Among 11 crystals of space group Imm2, we look for a minimum direct gap of 0.708 eV, within 0.100 eV, and run PBEsol in SIESTA on one candidate at a time. Earlier calculations give the mean nearest-neighbour distance of each candidate, as the table lists.

```
candidate	mean nearest-neighbour distance (Å)
Si3Ge3N8	1.8677
Mg3ZnO4	2.0149
Al3Ga2Sb4As	2.6182
Zn2CdWO6	1.9378
LaYAl2O6	1.9835
BaSrTi2O6	2.0777
AlIn2Sb3	2.7241
AlGa2Sb3	2.6624
Sr2CdWO6	2.1034
AlGaCu2O4	1.8787
LaLuAl2O6	1.9770
```

Among crystals of space group Imm2, a larger mean nearest-neighbour distance mostly goes with a smaller minimum direct gap, according to earlier results. The search uses this to pick the next candidate.

For LaYAl2O6, the first candidate, we obtain a minimum direct gap of 4.080 eV.

Since the value lies above the target, we choose a larger mean nearest-neighbour distance and calculate AlIn2Sb3 (2.7241 Å), which gives 0.267 eV.

From a linear estimate, the target lies at a mean nearest-neighbour distance of about 2.6384 Å. Among the candidates left, Al3Ga2Sb4As is closest with 2.6182 Å, giving 0.471 eV.

The result falls short of the target. We therefore pick Sr2CdWO6, whose mean nearest-neighbour distance is smaller at 2.1034 Å, and obtain 3.062 eV.

The screening stops at this point. For the target of 0.708 eV, the results so far and the guiding rule call for a mean nearest-neighbour distance between 2.1034 Å and 2.6182 Å. None of the candidates still untried lies in that interval. Of the crystals computed, Al3Ga2Sb4As comes closest, with 0.471 eV.